Finding the strain along [001] under uniaxial stress that gives MgO (P4_2/mnm) the mean nearest-neighbour distance we want

Here is how I looked for the strain along [001] under uniaxial stress that brings the mean nearest-neighbour distance of MgO (P4_2/mnm) to 1.948 Å, within 0.001 Å. All runs used PBEsol in VASP. For the setting itself, the options are limited to -2, -1, 0, +1 and +2 %.

First I tried 0 % and got 1.954 Å. With the current value too high, and given that stretching a crystal usually moves its atoms apart, the sensible next step was -1 %. It produced 1.951 Å.

A linear estimate from the last two runs gives about -2.0 %. Running at -2 %, the nearest setting available, gave 1.948 Å. This lands close enough to the target of 1.948 Å, and the search ended after three runs.